This section searches 14 crystals of space group R3m for an effective electron mass of 0.141 mₑ within 0.010 mₑ. Each candidate is calculated in turn with PBE+D3(BJ) in GPAW.

For each candidate, the minimum direct gap is already known from earlier calculations:

```
candidate  minimum direct gap (eV)
Bi2Te2S                        0.6
AlBBiAs                        0.3
BiAsTeSe2                      0.4
YBiSe2S                        1.2
CdPbTe2                        0.9
Mg2PI                          1.2
Zn2AsI                         0.4
Bi2Te2Se                       0.3
CuHClF                         1.1
BaCO3                          4.7
In2PCl                         1.2
LiInPI                         1.0
SnPbP2                         0.7
In2PBr                         1.2
```

Among crystals of space group R3m, a larger minimum direct gap mostly goes with a larger effective electron mass, according to earlier results. The search uses this to pick the next candidate.

We calculate In2PBr first and obtain 0.192 mₑ. To bring the result down, we take a crystal with a smaller minimum direct gap, namely LiInPI at 1.0 eV. Its result is 0.399 mₑ. The result for LiInPI goes against the rule of thumb and away from the target, showing that the minimum direct gap does not settle the question alone. Since the result is too high, the next candidate has a smaller minimum direct gap. We choose AlBBiAs (0.3 eV) and obtain 0.045 mₑ. The result is too low. A larger minimum direct gap points to CdPbTe2, with 0.9 eV, and the calculation gives 0.354 mₑ. The result is too high. A smaller minimum direct gap points to BiAsTeSe2, with 0.4 eV, and the calculation gives 0.118 mₑ. Since the result is too low, the next candidate has a larger minimum direct gap. We choose Bi2Te2S (0.6 eV) and obtain 0.138 mₑ. With this value within the tolerance, the search has found its crystal after six runs.